The question was what thickness of a film with (10-10) faces brings the electron affinity of CdSe (wurtzite) to 4.46 eV, give or take 0.02 eV. I searched for the answer with HSE06@PBE in GPAW 26.7.0. The structures themselves come from an earlier relaxation with PBEsol. The settings available to me are 7.4, 11.2, 14.9 and 18.6 Å, and nothing in between.

At 14.9 Å, the first result was 4.38 eV. That is too low, and from one run I couldn't tell which way to go, so I tried 7.4 Å next. It gave 4.09 eV. Wrong direction. On the other side, at 18.6 Å, I got 4.46 eV. That meets the target: at 18.6 Å the value is 4.46 eV. It took three runs in all.